## Selecting from crystals of four elements by band gap

Sought is the one among 11 crystals of four elements whose band gap equals 5.4 eV within 0.2 eV. Each candidate is calculated in turn with LAK using VASP. All calculations use structures relaxed beforehand with PBE.

For each candidate, the table gives the known mean atomic mass.

| candidate | structure | mean atomic mass (u) |
|---|---|---|
| Zr2HfWSi4 | Pm | 82 |
| MgZn3HgS5 | R3m | 58 |
| Fe2RuBiO6 | R3 | 52 |
| LaYSc2O6 | R32 | 41 |
| Ca2ScVO6 | I4/m | 27 |
| Pb4TeSe2S | R3m | 143 |
| Ba3HfPb2O9 | P4/mmm | 77 |
| NaLaZr2O6 | I-42m | 44 |
| Ba3Zr2TaO9 | P4/mmm | 61 |
| ZrHfGe2O8 | I-4 | 45 |
| CsPH2O4 | P2_1/m | 29 |

Earlier results for crystals of four elements show that those with a higher mean atomic mass mostly have a smaller band gap. This guides the choice of candidates.

The search begins with MgZn3HgS5, which gives 1.7 eV.

Since the result is too low, the next candidate has a lower mean atomic mass. CsPH2O4, with 29 u, gives 5.4 eV.

Since the result falls within the tolerance of the target, this crystal is the answer and the search ends.